Which biaxial strain in the (001) plane brings the volume per atom of Ni3PtSi3Ge (Pm) to 13.45 Å³, give or take 0.01 Å³? The answer comes from SevenNet-0 calculations in SevenNet. At present, the runs are limited to -0.8, 0, +0.8 and +1.6 %.

A first calculation at 0 % yields 13.39 Å³.
The value so far is too low. Since stretching a crystal usually gives it more volume, the next run uses +1.6 %, which gives 13.51 Å³.
Drawing a straight line through the last two results puts the target near +0.80 %. The closest setting on offer, +0.8 %, gives 13.45 Å³.
This is within the tolerance, so the search ends here.